# Density of Pd (fcc) as a function of pressure

For Pd (fcc), the aim is a density of 12.373 g/cm³ within 0.020 g/cm³, reached by varying the pressure. The runs use MEAM in LAMMPS. Runs can be carried out at 0, 1.5, 3 and 6 GPa, and at no other setting.

The search begins at 0 GPa, where the result is 12.016 g/cm³.

It is known that pressure raises the density. As the result so far is too low, the search moves to 1.5 GPa, where the value is 12.108 g/cm³.

A linear estimate from the last two results places the target near 5.8 GPa. The closest setting available, 6 GPa, yields 12.361 g/cm³.

This value lies within the tolerance of the target, so the search stops here.